At which strain along [001] under uniaxial stress does the maximum zone-centre phonon frequency without LO shift of Sc3AlN4 (Cmmm) reach 714.59 cm⁻¹, within 0.60 cm⁻¹? I answer this with r2SCAN calculations in the unnamed plane-wave code. For this exercise, runs are possible at -1, 0, +1 and +2 % only.

My first run, at 0 %, gives 709.64 cm⁻¹. This is too low, and one run does not tell me which way to go. So I make a second run at +1 %, which gives 705.44 cm⁻¹. I fit a straight line to the last two runs and read off about −1.2 %. The run at −1 %, the nearest available setting, gives 714.74 cm⁻¹. The result lies within the tolerance, so I am done after three runs.

I summarize the runs described so far in this table, keeping the order in which they were done.

```
strain (%)  max. phonon at Γ, no LO shift (cm⁻¹)
0                                         709.64
1                                         705.44
−1                                        714.74
```